Which of 10 crystals of three elements reaches a density of 4.775 g/cm³, within 0.200 g/cm³? Each candidate is calculated in turn with WC in SIESTA. For all candidates, the mean atomic mass is known in advance:

| candidate | structure | mean atomic mass (u) |
|---|---|---|
| GeSb2Te4 | R-3m | 118 |
| MgMn4O8 | R-3m | 29 |
| Ni2CuSn3 | R-3c | 90 |
| MgZnS2 | P3m1 | 38 |
| ZrWN2 | P-3m1 | 76 |
| Ga3As2P | Pmm2 | 65 |
| BaGeO3 | P2_12_12_1 | 52 |
| NaInO | P4/mmm | 51 |
| Sr2SO | Pmma | 56 |
| Nb3N2O3 | Cmc2_1 | 44 |

Among crystals of three elements, a higher mean atomic mass has mostly come with a higher density in earlier results, which guides the selection.

The first candidate is MgMn4O8, with a density of 4.567 g/cm³.

Since the result is too low, MgZnS2 is taken next, with its higher mean atomic mass of 38 u. It gives 2.981 g/cm³.

Against expectation from the mean atomic mass, the result for MgZnS2 lies further from the target. Further candidates follow. Since the result is too low, Sr2SO is taken next, with its higher mean atomic mass of 56 u. It gives 4.309 g/cm³.

The last two results, joined by a straight line, point to a mean atomic mass of about 62 u. Of the remaining crystals, Ga3As2P, with 65 u, is closest and gives 4.862 g/cm³.

With this value inside the tolerance, the search is complete after four runs.